Which of 8 films that contain aluminium has an ionisation energy of 5.49 eV, within 0.03 eV? To answer this, the ionisation energy was calculated for one candidate at a time with HSE06@PBE in GPAW 26.7.0. Prior to computing the properties, each structure was relaxed with PBEsol. Each candidate's band gap has been obtained in earlier calculations. The values are summarised in the following table.

```
candidate,crystal structure,film,band gap (eV)
AlAs(110),–,"14 Å, As at the surface",1.470
AlN(10-10),wurtzite,13.5 Å,3.969
LiAlS2(11-20),P3m1,9.4 Å,3.381
Al2In3As5(100),Imm2,6.3 Å,0.973
Al2GaInS6(010),Cm,7.4 Å,1.745
AlInP2(11-20),R3m,6.0 Å,1.232
Al2InAs2P(010),Cm,4.1 Å,2.601
AlGa2P2N(100),Imm2,3.6 Å,1.965
```

For films that contain aluminium, earlier results indicate that the ionisation energy is mostly higher where the band gap is larger. This relation was used to choose candidates.

Calculation starts with Al2InAs2P(010), which gives 5.99 eV.

Too high. A crystal with a smaller band gap is chosen, AlAs(110) (1.470 eV), and gives 5.76 eV.

As the value is above the target, Al2In3As5(100) is chosen next for its smaller band gap of 0.973 eV, and it gives 5.49 eV.

Hence this crystal is the one being looked for, and no further candidates need to be examined.